**Finding the pressure that gives Si2Ge3Sn3 (Cm) the wanted lattice parameter b**

To find the pressure that brings the lattice parameter b of Si2Ge3Sn3 (Cm) to 4.210 Å, within a tolerance of 0.005 Å, a sequence of PET-OMat-S calculations was run with UPET. It should be kept in mind that the available settings are limited to 0, 1.5, 3 and 4.5 GPa.

The search begins at 0 GPa, where the result is 4.248 Å.

The result so far was too high, and since pressure usually shortens the lattice parameters, the next run used 3 GPa, which gave 4.180 Å.

Linear estimation from the two most recent results places the target near 1.7 GPa. The closest setting on offer is 1.5 GPa, where the result is 4.211 Å.

As this result falls within the tolerance around the target of 4.210 Å, the search stopped at this point.